I sought the shear strain between [010] and [100] at which the mean nearest-neighbour distance of La2AuPt (Amm2) comes to 3.0606 Å with a tolerance of 0.0010 Å, running PET-MAD-S 1.6 calculations in UPET 0.3.1 at several settings. Calculations are available only at the following settings: 0, +1.2, +2.4 and +3.6 %.

A first calculation at +3.6 % yields 3.0502 Å. I began at one end of the range of settings, and the result there was too low. All remaining candidates lie on the opposite side, so the second run uses +2.4 %. It gives 3.0606 Å. The result falls within the tolerance, and two runs were enough to reach it.